Goal: the biaxial strain in the (001) plane at which the volume per atom of YSc2N3 (I4/mmm) reaches 12.59 Å³, within 0.02 Å³. Calculations use rev-vdW-DF2 in CP2K. The choice is limited to 0, +0.8, +1.6 and +2.4 %. Runs at other settings are not possible.

Run 1, at +1.6 %: 12.88 Å³. The result is too high. From physics, stretching a crystal usually gives it more volume. That points to +0.8 % as the next setting. +0.8 % gives 12.73 Å³. The last two points on a straight line give about +0.05 % for the target. The run goes to 0 %, the nearest option, and gives 12.58 Å³. The target was 12.59 Å³. This result is within the tolerance. No further runs are needed.